# Selection from crystals that contain hafnium by effective hole mass

One candidate at a time, the effective hole mass of 12 crystals that contain hafnium is calculated with mBJ in VASP until one comes to 1.98 mₑ, within 0.07 mₑ. Geometries were taken from a prior relaxation with PBEsol.

From earlier calculations, the minimum direct gap values are as follows.

| candidate | minimum direct gap (eV) |
|---|---|
| HfGeO4 (Cmmm) | 3.5 |
| Zr2HfSiO8 (P-4m2) | 3.2 |
| HfTiGe2O6 (I4mm) | 3.2 |
| Hf2SiGeO8 (Cmm2) | 4.7 |
| Mg3HfSn2O9 (P4/mmm) | 3.5 |
| HfSiO4 (Cmmm) | 3.6 |
| Sr2HfSnS6 (P-3m1) | 1.6 |
| HfO2 (rutile) | 5.7 |
| KScHf2O6 (Amm2) | 4.9 |
| Hf2NiPtSn2 (R3m) | 1.2 |
| HfGe5N8 (R-3m) | 2.1 |
| ZrHfSiSnO8 (Pmmm) | 3.1 |

Trend from earlier results, limited to crystals that contain hafnium: larger minimum direct gap, mostly larger effective hole mass. Candidates are picked accordingly. Run 1 is HfO2. Its effective hole mass is 2.29 mₑ. To bring the value down, KScHf2O6 is taken next, with a smaller minimum direct gap of 4.9 eV. It gives 2.10 mₑ. Joining the last two results by a straight line, the target corresponds to a minimum direct gap near 4.4 eV. Next is Hf2SiGeO8, at 4.7 eV, giving 2.42 mₑ. Contrary to the rule of thumb, Hf2SiGeO8 is further from the target than the previous candidate. The minimum direct gap is not the only factor. To bring the value down, HfSiO4 is taken next, with a smaller minimum direct gap of 3.6 eV. It gives 1.98 mₑ. With 1.98 mₑ, HfSiO4 meets the target after four runs.